Which of 11 films with (0001) faces has a work function of 5.41 eV, within 0.08 eV? To find out, we calculate the work function with PBE in GPAW 26.7.0 for one candidate after another.

For each candidate, the mean nearest-neighbour distance from earlier calculations is as follows.

| candidate | crystal structure | film | mean nearest-neighbour distance (Å) |
|---|---|---|---|
| NbCo3(0001) | P6_3/mmc | 8.3 Å | 2.4826 |
| ScHf3(0001) | P6_3/mmc | 7.6 Å | 3.0629 |
| LiIn2(0001) | CdI2 type | 21.7 Å | 3.0275 |
| Fe3Ni2(0001) | R-3m | 4.1 Å | 2.3508 |
| Al3Ni2(0001) | P-3m1 | 19.7 Å | 2.4392 |
| Ge4Br(0001) | – | 13 Å, H-capped, Br at the surface | 2.4301 |
| Ge3Cl(0001) | – | 10 Å, H-capped, Cl at the surface | 2.3327 |
| Lu(0001) | – | 11 Å, Lu at the surface | 3.3692 |
| TaSi2(0001) | P6_222 | 11.0 Å | 2.5980 |
| Ti3Se4(0001) | P6_3/m | 7.1 Å | 2.4773 |
| Cs(0001) | – | 8 Å, Cs at the surface | 4.6749 |

In earlier results for films with (0001) faces, the work function was mostly smaller when the mean nearest-neighbour distance was larger. The next candidate is chosen with this in mind. For the first candidate, Ge3Cl(0001), the work function comes out as 5.86 eV. The value is too high, which points to a larger mean nearest-neighbour distance. The next choice, TaSi2(0001) at 2.5980 Å, yields 4.19 eV. A straight line through the two latest results meets the target at a mean nearest-neighbour distance of about 2.4042 Å, so the next candidate is Ge4Br(0001), at 2.4301 Å. It yields 5.45 eV. This is the crystal we were looking for, and the search ends here.